**Search over pressure for a set band gap in CF4 (C2/c)**

Question: which pressure brings the band gap of CF4 (C2/c) to 10.53 eV, within 0.01 eV? Method: r2SCAN+D4 in VASP. Before these calculations, each structure had been relaxed with HSE06+D3. No setting other than 0, 0.5, 1 and 1.5 GPa is open for a run.

Starting at 0 GPa gives a value of 10.33 eV.

The first run sat at the edge of the available settings. It came out too low. Settings on only one side are left to try. The run with 1 GPa gives 10.53 eV. The search ends here, after two runs. The result is within the tolerance.